Crystals of space group Cmcm that contain iodine: selection of a crystal with a given lattice parameter b

A crystal with a lattice parameter b of 14.114 Å, within a tolerance of 0.070 Å, is sought among 12 crystals of space group Cmcm that contain iodine. Calculations are performed one crystal at a time, with PBEsol in the unnamed code.

The mean atomic mass is known for all candidates, as shown in the table.

```
candidate  mean atomic mass (u)
InI                       120.9
RbAg2I3                   113.7
BaInIO2                    82.2
TlPbI3                    158.5
RbPbI3                    134.7
BaLuIO2                    94.2
CsAg2I3                   121.6
TlAg2I3                   133.5
InPbI3                    140.5
SrBiIO2                    91.1
BaScIO2                    68.2
BaBiIO2                   101.0
```

Earlier results for crystals of space group Cmcm that contain iodine show that those with a higher mean atomic mass mostly have a larger lattice parameter b. This is used to guide the choice of candidates.

TlPbI3 was calculated first and yielded 14.873 Å. To bring the value down, the search moved to a lower mean atomic mass: TlAg2I3, with 133.5 u, gave 14.165 Å. The target of 14.114 Å is thereby met within the tolerance, and this crystal is identified as the one sought.